Search among films with (001) faces for a specified electron affinity

For 12 films with (001) faces, the electron affinity is computed one by one with LAK using VASP, until a value of 1.0 eV within 0.2 eV is found. All crystal structures had first been relaxed with PBEsol before the values were calculated.

The band gap of each candidate is known from earlier calculations and is listed in the following table.

| candidate | crystal structure | film | band gap (eV) |
|---|---|---|---|
| NaAsBrF5(001) | – | 8 Å, Br at the surface | 3.74 |
| PbTe(001) | rock salt | 6.4 Å | 1.64 |
| AgP2(001) | P2_1/c | 14.2 Å | 0.38 |
| RbHfAgTe3(001) | P2_1/m | 10.0 Å | 1.10 |
| LiAlO2(001) | P4_12_12 | 9.4 Å | 4.43 |
| Sr3Zn2S5(001) | – | 15 Å, Zn at the surface | 0.81 |
| BiAsO4(001) | I4_1/a | 11.6 Å | 3.28 |
| Ge3Sn3Se4O8(001) | – | 8 Å, Se at the surface | 0.54 |
| RbCl(001) | rock salt | 19.6 Å | 5.41 |
| SrS(001) | – | 15 Å, Sr at the surface | 3.06 |
| PbS(001) | rock salt | 11.8 Å | 1.89 |
| CdSnO3(001) | C2/m | 14.1 Å | 1.45 |

Earlier results for films with (001) faces show that a larger band gap mostly goes with a smaller electron affinity. This is used to guide the choice of candidates.

The first candidate is SrS(001), and its electron affinity comes out as 1.8 eV. Too high a value calls for a larger band gap, and NaAsBrF5(001), with 3.74 eV, is calculated next, yielding 4.1 eV. For NaAsBrF5(001), the rule of thumb fails, as the result departs from the target. Other factors besides the band gap must play a part, and the search proceeds. Since the result is too high, a larger band gap is required. The candidate RbCl(001) (5.41 eV) gives 1.0 eV. The search is ended here, since this crystal is the one sought. It was found after three runs.